## The Debye temperature as a search criterion across crystals that contain indium

Target: a Debye temperature of 311.2 K, within 10.0 K. Candidates: 10 crystals that contain indium. Method: PBE in Quantum ESPRESSO, one candidate per run.

For each candidate, the volume per atom is known from earlier calculations. The values are as follows.

| candidate | volume per atom (Å³) |
|---|---|
| ScGa2InO6 (R3) | 11.22 |
| GaInO3 (P6_3/mmc) | 11.94 |
| AlInO3 (R3c) | 10.52 |
| Sc2GaInO6 (P-3m1) | 12.53 |
| Ga2InN3 (P6_3mc) | 13.12 |
| Sc2AlInO6 (R3) | 11.30 |
| AlGaIn2As2P2 (Pmm2) | 24.90 |
| AlInP2 (P-4m2) | 23.47 |
| InBN2 (P-4m2) | 10.19 |
| AlGaInAs3 (P3m1) | 25.56 |

Earlier results for crystals that contain indium show that a larger volume per atom mostly goes with a lower Debye temperature. This guides the choice. We start with Sc2AlInO6. It gives 596.2 K. This is too high, so a crystal with a larger volume per atom is next: AlGaInAs3, with 25.56 Å³. It gives 295.6 K. The last two results suggest, by a linear estimate, a volume per atom of about 24.82 Å³. AlGaIn2As2P2 is closest among those left, at 24.90 Å³. It yields 316.2 K. The tolerance is met. The search is complete after three runs.